The aim was to find the biaxial strain in the (0001) plane at which the density of ZnHg6Te6Se (R3m) reached 6.98 g/cm³, within 0.01 g/cm³. Calculations with PBE in Quantum ESPRESSO 7.5 were used. Runs were possible only at -1, 0, +1 and +2 %.

A first calculation at −1 % returned 7.25 g/cm³. The value so far was too high. Since stretching a crystal usually lowers its density, the next run used 0 %, which gave 7.16 g/cm³. The last two results, joined by a straight line, pointed to about +2.0 %. The nearest setting was +2 %, which gave 6.98 g/cm³. This was close enough to 6.98 g/cm³ to end the search. In total it took three runs.